In this example we search for a value of the strain along [0001] under uniaxial stress. At that value, the volume per atom of LuScO3 (R3m) should be 12.844 Å³, give or take 0.020 Å³. We use PBEsol in VASP for every run. Keep in mind that only a few settings are available. They are -1.5, 0, +1.5 and +3 %.

First we try −1.5 %. We obtain 12.704 Å³. The current value is too low. Here the physics helps, since stretching a crystal usually gives it more volume. The next setting is therefore 0 %. It gives 12.787 Å³. A linear estimate from the last two runs points to about +1.0 %. We cannot use that exact value. The closest setting is +1.5 %, and it gives 12.879 Å³. Between 0 % and +1.5 % there are no more settings to try. The target of 12.844 Å³ sits between their two results. Both results fall outside the tolerance. We report +1.5 % as the closest, with 12.879 Å³. A straight line through both results meets the target near +0.9 %.